# Target mean nearest-neighbour distance for NiO2 (single layer): search over biaxial strain in its plane

The biaxial strain in its plane is sought at which NiO2 (single layer) has a mean nearest-neighbour distance of 1.8911 Å, to within 0.0020 Å. The mean nearest-neighbour distance is calculated with WC using SIESTA. Calculations are available only at the following settings: -1.5, 0, +1.5 and +3 %.

The first run, at 0 %, gives 1.8682 Å. It is known that stretching a crystal usually moves its atoms apart. As the value was too low, the search moved to +1.5 %, and the result was 1.8795 Å. The linear estimate from the last two runs is about +3.0 %. The run is made at +3 %, the nearest available setting, and gives 1.8914 Å. This lies within the tolerance of the target value, and the search ends here.

The following table summarizes every run described in the text, in the sequence in which it was performed.

```
strain (%)  mean nearest-neighbour distance (Å)
0                                        1.8682
1.5                                      1.8795
3                                        1.8914
```